**Searching among crystals of space group P4/mmm that contain oxygen for a given mean nearest-neighbour distance**

The task is to find, among 12 crystals of space group P4/mmm that contain oxygen, a crystal with a mean nearest-neighbour distance of 2.25 Å, to within 0.01 Å. Each candidate is calculated separately with PET-OMat-S in UPET. Each candidate comes with a known mean atomic mass, as listed here.

\begin{tabular}{lr}
\hline
candidate & mean atomic mass (u) \\
\hline
CaFe2PbO6 & 45.5 \\
BaSc2SnO6 & 44.2 \\
La2CoSiO6 & 46.1 \\
Ca2TiRuO6 & 32.5 \\
Sr2NbSnO6 & 48.3 \\
Ba2TiMnO6 & 47.3 \\
WSO6 & 39.0 \\
Ca2ScTaO6 & 40.2 \\
Sr2CrAuO4 & 61.0 \\
Sr2VCrO6 & 37.4 \\
Sr2TaSnO6 & 57.1 \\
BaCaZr2O6 & 45.6 \\
\hline
\end{tabular}

Among crystals of space group P4/mmm that contain oxygen, a higher mean atomic mass has mostly gone with a larger mean nearest-neighbour distance in earlier results. This helps us decide which candidate to try.

The search opens with Sr2TaSnO6, whose mean nearest-neighbour distance turns out to be 2.20 Å. Too low. To bring the value up, we move to a higher mean atomic mass. The next candidate is Sr2CrAuO4 with 61.0 u, and it gives 2.25 Å. This is within the tolerance of the target, so this crystal is the one we were looking for.